To find the shear strain between [110] and [001] that gives Sr2TiSnO6 (P4/mmm) a band gap of 3.080 eV (within 0.006 eV), we ran a series of r2SCAN calculations in VASP. Before these calculations, all structures had been relaxed with PBE. Only the settings 0, +2.25, +4.5 and +6.75 % can be used here, so any value in between has to be judged from these runs.

A first calculation at 0 % returns 3.093 eV.

Starting from an extreme setting, the first result was too high. Settings on that side are exhausted by definition, so we move inward to +2.25 %. The result there is 3.078 eV.

This falls inside the tolerance, so no further runs are needed. In total the search took two runs.

Exactly 3.080 eV corresponds, by interpolation between the runs, to about +1.95 %.